The task is to find the share of Ni replaced by Pt at which LaNi5 (P6/mmm) has a volume per atom of 18.154 Å³, within 0.200 Å³, using optB88-vdW in VASP. Calculations are available only at 0, 20, 60, 80 and 100 %.

The first result, at 20 %, is 15.165 Å³. The value is too low. With one run the direction is unknown, so a second is made at 80 %, giving 18.143 Å³. The target is reached at 80 %, where the value is 18.143 Å³.